We look for a crystal with a volume per atom of 12.151 Å³, within 0.600 Å³. There are 14 crystals of space group R3m to choose from. Each candidate is calculated on its own, with PET-MAD-S 1.6 in UPET. Each candidate has a known mean atomic mass. You find it in the following table.

<table>
<tr><th>candidate</th><th>mean atomic mass (u)</th></tr>
<tr><td>Al8Sb3AsP4</td><td>48.7</td></tr>
<tr><td>GeSn3C4</td><td>59.6</td></tr>
<tr><td>Al3Ga2AsP4</td><td>41.9</td></tr>
<tr><td>AlIn4As2N3</td><td>67.8</td></tr>
<tr><td>BaSrTi2O6</td><td>41.7</td></tr>
<tr><td>Si9Ge5</td><td>44.0</td></tr>
<tr><td>Al4Ga3As7</td><td>60.1</td></tr>
<tr><td>TiAlN2</td><td>25.7</td></tr>
<tr><td>HfWMoC2</td><td>96.5</td></tr>
<tr><td>B7P3N4</td><td>16.0</td></tr>
<tr><td>Al4SiC2</td><td>22.9</td></tr>
<tr><td>GaB4N5</td><td>18.3</td></tr>
<tr><td>Al3GaInAs5</td><td>64.0</td></tr>
<tr><td>AlGaAsP</td><td>50.7</td></tr>
</table>

We use a trend from earlier results. In crystals of space group R3m, a higher mean atomic mass usually comes with a larger volume per atom.

1. We start with AlIn4As2N3. Its volume per atom comes out as 18.728 Å³.
2. The value is above the target. So the next crystal should have a lower mean atomic mass. Si9Ge5 has 44.0 u, and it gives 21.030 Å³.
3. Against the rule of thumb, Si9Ge5 moves us away from the target. The mean atomic mass is clearly not all that counts. The search continues. A value above the target calls for a lower mean atomic mass. The choice is B7P3N4, whose mean atomic mass is 16.0 u, and its result is 8.310 Å³.
4. A straight line through the last two results reaches the target at a mean atomic mass of about 24.5 u. The nearest remaining candidate is TiAlN2, with 25.7 u. We get 11.280 Å³.
5. This falls short. We try BaSrTi2O6, with a higher mean atomic mass of 41.7 u. It gives 12.500 Å³.

This matches the target of 12.151 Å³. The search ends here.